At which share of Te replaced by P does the shear modulus of LaTe (rock salt) reach 46.00 GPa, within 0.70 GPa? PBEsol calculations in Quantum ESPRESSO 7.5 are used to find out. Runs are available only at 25, 50, 75 and 100 %.

We begin at 50 % and obtain 38.30 GPa. This is too low, and one run does not show which way to go, so a second run is made at 75 %. It gives 43.08 GPa. The last two results, joined by a straight line, point to about 90 %. We run the nearest available setting, 100 %, and obtain 45.76 GPa. The value falls inside the tolerance, and the search ends here.